The question is which biaxial strain in the (001) plane brings the strain normal to the plane of Sn (diamond) to 0.565 % within 0.100 %. It is answered by runs with PBEsol in GPAW 26.7.0. Runs are possible only at -1, -0.5, +0.5 and +1 %.

The first run, at −1 %, gives 1.047 %. So far the value is too high. It is known that a crystal that is stretched in a plane usually gets thinner across it. This points to +0.5 % as the next setting. The result is −0.518 %.

The linear estimate from the last two runs is about −0.54 %. The next run uses the nearest available setting, −0.5 %, and gives 0.523 %. This lies within the tolerance. The search ends after three runs.